Finding the biaxial strain in the (010) plane at which Mg2TiO4 (Imma) reaches a target density

The target for Mg2TiO4 (Imma) is a density of 3.64 g/cm³, within 0.01 g/cm³. The setting to find is the biaxial strain in the (010) plane, and PBEsol calculations in VASP 6.6.1 are used for it. The choice is limited to -3, -1.5, 0, +1.5 and +3 %. Settings in between can't be run.

At 0 %, the result is 3.56 g/cm³. We are too low at the moment. Since stretching a crystal usually lowers its density, -1.5 % is the sensible next step. It comes out at 3.63 g/cm³. This meets the target, and we stop.